## Screening crystals that contain caesium by band gap

This part records a search among 11 crystals that contain caesium for a band gap of 1.18 eV, within 0.10 eV. Each candidate was calculated on its own with r2SCAN+rVV10 in VASP. I took the crystal structures as relaxed with r2SCAN and did not relax them again. Here are the candidates with their mean atomic mass, which I had before the search.

<table>
<tr><th>candidate</th><th>mean atomic mass (u)</th></tr>
<tr><td>CsLuBr2Cl2 (R3m)</td><td>89.8</td></tr>
<tr><td>CsVI3 (P6_3/mmc)</td><td>112.9</td></tr>
<tr><td>Cs2AgBiCl6 (Fm-3m)</td><td>79.5</td></tr>
<tr><td>Cs2Pb3Bi (R-3m)</td><td>182.7</td></tr>
<tr><td>CsSnI2Br (P4/mmm)</td><td>117.1</td></tr>
<tr><td>CsNiI3 (P6_3/mmc)</td><td>114.5</td></tr>
<tr><td>Cs2PbCl6 (Fm-3m)</td><td>76.2</td></tr>
<tr><td>Cs3RbLi2In2I12 (R3m)</td><td>112.5</td></tr>
<tr><td>Cs2CuPbBr6 (Fm-3m)</td><td>101.6</td></tr>
<tr><td>Cs3RbPb4Br12 (Pm)</td><td>113.6</td></tr>
<tr><td>Cs3RbLi2In2Br12 (R3m)</td><td>84.3</td></tr>
</table>

I chose candidates using a trend from earlier results for crystals that contain caesium. Within this group, a higher mean atomic mass is mostly accompanied by a smaller band gap. First I calculated Cs2Pb3Bi and got 0.00 eV. The result was below the target, so the next run was CsNiI3, with its lower mean atomic mass of 114.5 u. It gave 1.45 eV. The last two results place the target at a mean atomic mass of about 127.2 u on a straight line. Nearest among the remaining crystals is CsSnI2Br (117.1 u), which gave 0.43 eV. After three runs, I stopped the search without a match. Judging from the results so far and the rule that guided the search, the wanted crystal should have a mean atomic mass between 114.5 u and 117.1 u, but none of the untried candidates lies in that range. The closest result was that of CsNiI3, at 1.45 eV.